## Finding the biaxial strain in the (11-20) plane that gives YAlO3 (P6_3/mmc) the wanted band gap

Using PBEsol in Quantum ESPRESSO 7.5, we look for the biaxial strain in the (11-20) plane at which the band gap of YAlO3 (P6_3/mmc) equals 3.381 eV to within 0.020 eV. The structures used here were not relaxed with the same method: they had been relaxed with PBE beforehand. Keep in mind that calculations are available only at 0, +1.5, +3 and +4.5 %, so the answer has to be one of these settings.

The calculation at 0 % comes out at 3.465 eV. Result of the first run, at an extreme setting: too high. Settings on one side are therefore excluded, and +1.5 % is run next. It gives 3.374 eV. That is close enough to the target of 3.381 eV, and the search ends after two runs. Interpolated between the runs we made, the setting for exactly 3.381 eV is about +1.38 %.